We sought the biaxial strain in the (0001) plane at which the density of AlGa2InO6 (R3) reaches 5.964 g/cm³ within 0.006 g/cm³, using PBE calculations in VASP. Calculations are available only at the following settings: -0.5, 0, +0.5 and +1 %.

An initial calculation at -0.5 % yields 5.999 g/cm³. It is known that stretching a crystal usually lowers its density. As the value so far was too high, the search moved to 0 %, where the result was 5.961 g/cm³. With the target of 5.964 g/cm³ reproduced within the tolerance, the search is complete.